Crystals of space group Pmmm with a prescribed formation energy

The target is a formation energy of -2.6259 eV/atom, within 0.0700 eV/atom, among 9 crystals of space group Pmmm. Each candidate is calculated in turn with r2SCAN, using VASP 6.6.1. Earlier calculations give the mean nearest-neighbour distance of each candidate, as listed below.

| candidate | mean nearest-neighbour distance (Å) |
|---|---|
| Zr3NbSi4 | 2.68 |
| Ta2NbWO8 | 2.00 |
| Ti3NbSi2Ge2 | 2.60 |
| Ti3TaSi2Ge2 | 2.60 |
| Ta3Mo5 | 2.75 |
| Hf2TaVSi4 | 2.59 |
| Sc3AlN4 | 2.17 |
| Ti3VSi2Ge2 | 2.58 |
| ZrHf3C4 | 2.32 |

The choice is guided by earlier results for crystals of space group Pmmm: those with a larger mean nearest-neighbour distance mostly have a higher formation energy. For Ti3NbSi2Ge2, the first candidate, the calculation gives -0.4443 eV/atom. Too high a value calls for a smaller mean nearest-neighbour distance. The candidate Ta2NbWO8, with 2.00 Å, is calculated next and gives -2.5999 eV/atom. Here the crystal that was looked for is found, and no further candidates are needed.